Tuning the volume per atom of Au (fcc) through the uniaxial strain along z

The question here is which uniaxial strain along z brings the volume per atom of Au (fcc) to 17.75 Å³ within 0.02 Å³, and we address it with r2SCAN in the unnamed plane-wave code. Because the runs could be performed only at 0, +0.5, +1, +1.5, +2, +2.5 and +3 %, the search for the wanted value is restricted to these settings.

A first calculation at +1 % gives 17.72 Å³. The value so far was too low. Because stretching a crystal usually gives it more volume, the next run used +2 %, which gave 17.89 Å³. Because the target lies between the results for +1 % and +2 %, we place the next run at +1.5 %, which gives 17.80 Å³. Although the results for the adjacent settings +1 % and +1.5 % enclose the target of 17.75 Å³, both lie outside the tolerance, so the search found no suitable setting. The closest is +1 %, with 17.72 Å³, and a straight-line estimate puts the crossing at about +1.19 %.